At which strain along [100] under uniaxial stress does the transverse strain of Ti3Co2NiSi3 (Amm2) reach -0.538 %, within 0.100 %? Calculations with PBEsol in VASP answer this. Only the settings -3, -1.5, +1.5 and +3 % are available for the runs, so the answer has to be one of these.

We start at -3 %. The result is 1.140 %. The value so far is too high. Since a crystal that is stretched in one direction usually shrinks across it, the next setting to try is +1.5 %, which gives -0.470 %. The run at +1.5 % gives -0.470 %, within the allowed range around -0.538 %. So the answer is +1.5 %, found in two runs.